For Ba2HfTiO6 (Fm-3m), the question is which biaxial strain in the (111) plane brings the minimum direct gap to 2.38 eV, within 0.01 eV. This is answered by calculations with WC in Quantum ESPRESSO 7.5. The calculations start from structures that had been relaxed with PBEsol. Runs are limited to 0, +0.5, +1 and +1.5 %, and no intermediate settings are available.

Starting at 0 %, we obtain 2.48 eV. At the extreme setting used first, the value was too high. Settings on one side are therefore the only ones left, and +0.5 % was tried next. It gave 2.43 eV. From the last two runs, a linear estimate puts the target at roughly +1.00 %. The run at +1 %, the nearest available setting, gives 2.38 eV. The result of 2.38 eV at +1 % is within the tolerance, which completes the search after three runs.